At which pressure does the effective electron mass of AlBN2 (P-3m1) reach 0.536 mₑ, within 0.009 mₑ? Calculations with PBE+D3(BJ) in GPAW 26.7.0 answer this. Only a discrete set of settings can be examined here, namely 0, 1.5, 3, 4.5 and 6 GPa.

Starting at 0 GPa, we find 0.830 mₑ. A value that is too high at the very edge of the range leaves only one side to search. Of the settings on that side, 1.5 GPa comes next. It gives 0.705 mₑ. A straight line through the last two runs reaches the target at about 3.5 GPa. The nearest setting available is 3 GPa, which gives 0.625 mₑ. The last two runs, joined by a straight line, point to roughly 4.7 GPa. At 4.5 GPa, the nearest available setting, the result is 0.564 mₑ. The direction was right but the distance too small. The next run, at 6 GPa, gives 0.518 mₑ. The search ends without a setting that meets the tolerance. The neighbouring settings 4.5 GPa and 6 GPa give results on either side of 0.536 mₑ, and of these 6 GPa comes closest, with 0.518 mₑ. Interpolating linearly between them places the target at about 5.4 GPa.